## The density of Cr2NiO4 (spinel) as a function of biaxial strain in the (001) plane

The question here is which biaxial strain in the (001) plane gives Cr2NiO4 (spinel) a density of 5.01 g/cm³, within 0.01 g/cm³, and we settled it with rigid-ion Morse calculations in LAMMPS. The available runs are restricted to 0, +1.5, +3 and +4.5 %, and intermediate settings were not computed.

At 0 %, the starting point, the result is 5.12 g/cm³. Given that stretching a crystal usually lowers its density, a value that is too high points toward +1.5 %, and the run there gave 5.07 g/cm³. The last two runs, joined by a straight line, suggest roughly +3.3 %, and the nearest setting we could use, +3 %, yields 5.02 g/cm³. This lies within the tolerance around the target of 5.01 g/cm³, so the search ends after three runs.